**Search for the pressure that gives ZnPbSe2 (R3m) a target lattice parameter a**

At which pressure does the lattice parameter a of ZnPbSe2 (R3m) come to 4.0303 Å, within 0.0070 Å? Calculations with PET-MAD-S 1.6, run in UPET 0.3.1, are used to answer this. Only the settings 0, 1.5, 3 and 4.5 GPa can be used for runs.

The first run is made at 0 GPa. Result: 4.0810 Å.

The value so far is too high. Since pressure usually shortens the lattice parameters, 1.5 GPa was run next. It gave 4.0325 Å.

The target of 4.0303 Å is met within the tolerance. The search is complete after two runs.